This search concerns W3MoO12 (P4/mmm) and its density. The target is 5.94 g/cm³, with a tolerance of 0.01 g/cm³. The setting to vary is the biaxial strain in the (001) plane, and the runs use SevenNet-0 in SevenNet 0.13.0. The only settings that can be computed are -1, -0.5, 0, +0.5 and +1 %.

A first calculation at 0 % yields 6.06 g/cm³. The last value was too high. It is known that stretching a crystal usually lowers its density. We therefore try +0.5 %. With this setting the result is 6.00 g/cm³. By a linear estimate, the target lies at about +1.00 %. We take the nearest available setting, +1 %. The result is 5.95 g/cm³. That meets the target of 5.94 g/cm³. No further runs are needed.